At which pressure does the lattice parameter a of SiSn (I-4m2) come to 5.283 Å, within 0.006 Å? This is determined here with r2SCAN calculations carried out in the unnamed code. Runs can be carried out only at 0, 1.5, 3 and 6 GPa, so the answer has to be found among these settings.

The search begins at 0 GPa, where the result is 5.332 Å. Pressure usually shortens the lattice parameters, as is known from physics. With the current value too high, this fixes the side on which the next setting lies, and 3 GPa was therefore run. Its result was 5.273 Å. The runs at 0 GPa and 3 GPa fall on either side of the target, and so 1.5 GPa, lying between them, is chosen next. It yields 5.301 Å. Since the target of 5.283 Å falls between the results for 1.5 GPa and 3 GPa, and these are neighbouring settings, no setting in between is available to try. Neither result is within the tolerance, so the search stops here. The better of the two is 3 GPa, with 5.273 Å, and interpolating linearly gives about 2.5 GPa as the point where the target would be met.

The following table gathers the runs described above and gives them in the order in which they were done.

```
pressure (GPa),a (Å)
0,5.332
3,5.273
1.5,5.301
```